A volume per atom of 16.01 Å³, within 0.20 Å³, is the target of this search among 10 crystals that contain titanium. For each candidate, the volume per atom is obtained from a separate PBE calculation in VASP 6.6.1. The candidates are listed below together with their mean atomic mass, which is known beforehand.

```
candidate            mean atomic mass (u)
TiMnPb2O6 (P4/mmm)                  61.32
Hf2Ti3Nb3Si8 (Pmm2)                 62.75
HfTiGe2O8 (C222)                    41.63
Hf3TiO8 (P4/mmm)                    59.28
HfTi2MoO8 (P422)                    41.51
ZrTiO4 (P2_1)                       33.85
TiMoN (I-4m2)                       52.61
TiVC2 (Pmmm)                        30.71
TiIr (CsCl type)                   120.04
Zr2TiVSi4 (Pmmm)                    49.20
```

In earlier results for crystals that contain titanium, the volume per atom is mostly larger when the mean atomic mass is higher. The selection of candidates is based on this.

For HfTiGe2O8, the first candidate, the calculated volume per atom is 12.00 Å³. This result is below the target, so a crystal with a higher mean atomic mass is taken next: Hf2Ti3Nb3Si8, whose mean atomic mass is 62.75 u. It gives 15.92 Å³. This crystal is therefore accepted as the one looked for, and the search is concluded.